## Finding a crystal with a given minimum direct gap among crystals that contain gallium

Here the task was to find, among 10 crystals that contain gallium, a crystal with a minimum direct gap of 2.0 eV (tolerance 0.1 eV). We worked through them one by one with PBEsol+D3(BJ) calculations in GPAW 26.7.0. Earlier calculations had already given us the volume per atom of all the candidates. They are listed here.

| candidate | structure | volume per atom (Å³) |
|---|---|---|
| Al4Ga2As5P | P3m1 | 21.959 |
| Ga2SeS | P6_3mc | 21.905 |
| GaAlAs2 | Pmc2_1 | 22.362 |
| GaInO3 | R-3 | 11.120 |
| GaInP2 | P3m1 | 22.304 |
| GaInS2 | R3m | 22.392 |
| Ga2InP3 | P3m1 | 21.579 |
| GaBP2 | R3m | 15.551 |
| GaAlP2 | P-4m2 | 20.094 |
| Ga2SeS | P3m1 | 21.831 |

For crystals that contain gallium, earlier results suggested that when the volume per atom was larger, the minimum direct gap was mostly smaller. That steered the choice.

First up was GaInS2. Its minimum direct gap was 1.0 eV.

The value was too low. Next came GaInO3, a crystal with a smaller volume per atom (11.120 Å³), and it gave 2.0 eV.

That matched the target of 2.0 eV, and the search ended after two runs.